I searched for the biaxial strain in the (10-10) plane at which the density of InCuAgSn (P3m1) comes to 8.035 g/cm³, with a tolerance of 0.010 g/cm³, running PBEsol in GPAW. Runs are only possible at 0, +1, +2 and +3 %, so I'll stick to those.

I started at 0 % and got 8.106 g/cm³. The result so far is too high, and stretching a crystal usually lowers its density. That points to +2 %, and the run there gave 7.949 g/cm³. Linearly, the last two runs point to about +0.9 %. I used +1 %, the nearest available setting, which comes out at 8.034 g/cm³. Since this is within the tolerance, I ended the search here.